**Selecting among crystals that contain bromine by maximum zone-centre phonon frequency without LO shift**

Among 10 crystals that contain bromine, one with a maximum zone-centre phonon frequency without LO shift of 154.8 cm⁻¹, within 20.0 cm⁻¹, is sought. Calculations use PBE in VASP, one candidate per run. The volume per atom of each candidate is known from earlier calculations and is listed below.

| candidate | structure | volume per atom (Å³) |
|---|---|---|
| ScV2BrN2 | P-6m2 | 13.19 |
| Tl3BrF2 | P-6m2 | 27.10 |
| Li4Br3Cl | Pm-3m | 19.98 |
| CsRb3I2Br2 | I4/mmm | 50.57 |
| CsRb3Br2F2 | I4/mmm | 36.84 |
| Li2BrCl | P4/mmm | 19.03 |
| CsSnBr3 | cubic perovskite | 40.93 |
| LiNiBrO6 | P312 | 10.73 |
| ZrBrCl | P4/nmm | 23.15 |
| Pb2SbBr | P3m1 | 39.53 |

Earlier results for crystals that contain bromine show that those with a larger volume per atom mostly have a lower maximum zone-centre phonon frequency without LO shift. This guides the choice of the next candidate.

Candidate one, ZrBrCl, yields 229.9 cm⁻¹. The result is above target. Next is Tl3BrF2, with a larger volume per atom of 27.10 Å³, giving 208.4 cm⁻¹. From a straight line through the last two points, the target lies at a volume per atom of roughly 36.95 Å³. CsRb3Br2F2, with 36.84 Å³, comes closest and gives 128.0 cm⁻¹. The search rule, applied to the data collected, narrows the required volume per atom to between 27.10 Å³ and 36.84 Å³. None of the candidates still untested lies inside these limits. CsRb3Br2F2 came closest, with 128.0 cm⁻¹. The search is therefore stopped without a crystal that meets the target of 154.8 cm⁻¹.